The question here is which of 9 crystals of three elements has a band gap of 1.34 eV, within 0.10 eV, with the band gap calculated for one candidate at a time at the HSE06 level in VASP 6.6.1. Structural relaxation preceded the calculations and was performed with PBEsol. Listed below is the known mean atomic mass of each candidate crystal.

| candidate | structure | mean atomic mass (u) |
|---|---|---|
| K2AuP | Cmcm | 76.5 |
| HfTi3O8 | Cmmm | 37.5 |
| TiCrN2 | Pmm2 | 32.0 |
| ScInN2 | R-3m | 46.9 |
| Ta3SbSe10 | P4mm | 103.9 |
| Na4SeS | P4/mmm | 33.8 |
| Na6SeS2 | I4/mmm | 31.2 |
| HfAlCu | half-Heusler | 89.7 |
| Li2BrCl | P3m1 | 32.3 |

The choice of candidates was guided by earlier results for crystals of three elements, in which a higher mean atomic mass is mostly accompanied by a smaller band gap.

The first candidate is Ta3SbSe10, whose band gap comes out as 0.00 eV.

Too low a result leads next to HfAlCu, whose mean atomic mass of 89.7 u is lower, and the calculation gives 0.00 eV.

Because the last value is too low, K2AuP is chosen next for its lower mean atomic mass of 76.5 u, yielding 1.53 eV.

Taken together, the results obtained so far and the rule that guided the search place the desired crystal at a mean atomic mass between 76.5 u and 89.7 u, yet none of the untried candidates falls within that window. The closest value came from K2AuP, at 1.53 eV.